The aim is to find the strain along [001] under uniaxial stress at which the effective hole mass of SiO2 (I-42d) reaches 3.30 mₑ within 0.01 mₑ. Each run uses PBE in GPAW 26.7.0. The structures were not relaxed with the method used here but with PBEsol. Only the settings -2, -1, 0, +1 and +2 % are available for calculation.

The search starts at 0 %, which gives 3.27 mₑ. The result is below the target. A second run at -2 % is needed to find the direction. It gives 3.23 mₑ. The last step went the wrong way. The next run is at +2 %, on the other side, and gives 3.33 mₑ. From a straight line through the last two results, the target lies at about +0.8 %. The next run is at +1 % and gives 3.30 mₑ. The target is met within the tolerance. The search ends with this run.